The aim is to find the share of Y replaced by Sc at which YSb (rock salt) has a volume per atom of 24.49 Å³, to within 0.20 Å³. Each run uses PET-OMAD-S in UPET. Runs can be performed at 0, 25, 50, 75 and 100 % and at no other settings.

Run one is made at 50 % and gives 26.66 Å³. The result lies above the target. To learn which way to move, a second run is made at 75 %. It gives 25.63 Å³. The direction was right and the step too short. At 100 %, further on, the value is 24.42 Å³. The search ends here, after three runs. The result is within the tolerance.

The following table summarises each run in turn, from first to last.

| share replaced (%) | volume per atom (Å³) |
|---|---|
| 50 | 26.66 |
| 75 | 25.63 |
| 100 | 24.42 |